Target: a minimum direct gap of 1.98 eV for WSeS (single layer), within 0.05 eV, reached by adjusting the biaxial strain in its plane. Method: GFN1-xTB, in tblite. The possible settings for a run are limited to -1.5, 0, +1.5 and +3 %, so the answer has to be found among these values.

We begin at 0 %, which yields 2.10 eV.

The value lies above the target, and a single point does not tell the direction, so we try -1.5 % next and obtain 2.37 eV.

The value moved away from the target. We therefore go to the other side, to +1.5 %, and obtain 1.87 eV.

No available setting meets the target. The neighbouring settings 0 % and +1.5 % give results on either side of 1.98 eV, yet both fall outside the tolerance. Of the two, +1.5 % comes closest at 1.87 eV, and linear interpolation places the target at about +0.8 %.